At which share of Hf replaced by Zr does the maximum zone-centre vibration frequency of CaHfN2 (R-3m) reach 622.62 cm⁻¹, within 1.00 cm⁻¹? We answer this with PET-MAD-S 1.6 calculations in UPET 0.3.1. We can run the calculations only at 0, 33.3, 66.7 and 100 %.

We start at 100 % and get 613.83 cm⁻¹. We begin at the edge of the range and get a value that is too low. This leaves one direction open, so we continue with 66.7 % and obtain 622.25 cm⁻¹. The result falls within the tolerance, and we stop after two runs.